## Finding the biaxial strain in the (001) plane at which MgO (rock salt) reaches a target transverse speed of sound

The transverse speed of sound of MgO (rock salt) should come to 5.931 km/s, within 0.008 km/s. Calculations in Quantum ESPRESSO 7.5 with PBEsol show at which biaxial strain in the (001) plane this happens. Runs are possible only at -1.5, -1, -0.5 and 0 %.

The first try uses 0 % and yields 5.915 km/s.

The opening run takes an extreme setting. Its value comes out too low, so only the settings on one side stay in play. Next is −1 %, which gives 5.991 km/s.

Since the results at −1 % and 0 % bracket the target, we try −0.5 % in between and get 5.953 km/s.

The search ends without a match. The target of 5.931 km/s lies between the results for −0.5 % and 0 %, two neighbouring settings, yet both miss by more than the tolerance. 0 % comes closest and gives 5.915 km/s. Linear interpolation puts the target at about −0.21 %.